The density of Hf3Ta3BC5 (Cm) is to be brought to 12.96 g/cm³, within 0.03 g/cm³, by adjusting the biaxial strain in the (001) plane. All runs use PET-OMat-S in UPET 0.3.1. The admissible settings are limited to -1.6, -0.8, 0, +0.8 and +1.6 %.

A first calculation is made at 0 %, with the result 13.26 g/cm³. At this stage the result is too high. It is known that stretching a crystal usually lowers its density. The search therefore moves to +0.8 %, where the value is 13.12 g/cm³.

A linear estimate from the last two results places the target near +1.71 %. At +1.6 %, the closest setting available, the value is 12.97 g/cm³. This meets the target within the tolerance. The search concludes after three runs.